I want the volume per atom of Na2LiSbO4 (P-6m2) to come to 13.32 Å³, within 0.02 Å³, and I search for the biaxial strain in the (0001) plane that achieves this with MACE-MPA-0 calculations in MACE. You can choose among -1, -0.5, 0, +0.5 and +1 %, since these are the settings at which runs can be done.

The first calculation is at 0 %. It gives 13.42 Å³. With the value too high, I look at what we know: stretching a crystal usually gives it more volume. This points me to -1 %, and that run gives 13.23 Å³. A straight line through the last two runs reaches the target at about -0.53 %. The nearest setting available is -0.5 %, and it gives 13.32 Å³. The result lies within the tolerance, so I am done after three runs.